## Locating the strain along [001] under uniaxial stress at which Ni3Cu3Sn2 (Pmm2) attains a prescribed mean nearest-neighbour distance

The question here is at which strain along [001] under uniaxial stress the mean nearest-neighbour distance of Ni3Cu3Sn2 (Pmm2) reaches 2.611 Å, within 0.001 Å, and calculations with SevenNet-0 in SevenNet 0.13.0 are used to answer it. Only the settings 0, +1.2, +2.4 and +3.6 % are open to calculation, which means that the value in question has to be located within this fixed set.

The first run, at 0 %, gives 2.598 Å. It is known that stretching a crystal usually moves its atoms apart. With the current value too low, this fixes the side on which the search must continue, and the run with +1.2 % returned 2.611 Å. The result falls within the tolerance of the target, and the search is complete after two runs.